**Density of YIr2 (cubic Laves) as a function of biaxial strain in the (001) plane**

The aim is to find the biaxial strain in the (001) plane for which YIr2 (cubic Laves) has a density of 14.73 g/cm³, to within 0.01 g/cm³. Calculations with PET-MAD-S 1.6, carried out in UPET 0.3.1, serve this purpose. Calculations can be performed only at the following settings: -1, -0.5, 0, +0.5 and +1 %.

The starting point is 0 %, which gives 14.60 g/cm³. It is known that stretching a crystal usually lowers its density. As the value at this stage is too low, the search proceeds to −1 %, which gives 14.73 g/cm³. The target is thereby reached within the tolerance, and the search closes after two runs.